We calculate the volume per atom of Ga5SbAs2P2 (Cm) with PET-OMAD-S+D3(BJ) in UPET 0.3.1 at several values of the biaxial strain in the (001) plane, and stop when it reaches 22.30 Å³ within 0.05 Å³. We restrict the search to -1, 0, +1 and +2 %, since the setup allows runs at these settings only.

The first run, at 0 %, gives 21.89 Å³. The current value is too low, and stretching a crystal usually gives it more volume. The next run therefore uses +2 % and returns 22.39 Å³. We now know the target lies between 0 % and +2 %. A run at +1 %, in between, gives 22.14 Å³. The target of 22.30 Å³ lies between the results for +1 % and +2 %, two neighbouring settings, but neither result falls within the tolerance. The closest is +2 %, with 22.39 Å³. A straight line between the two results reaches the target at about +1.6 %.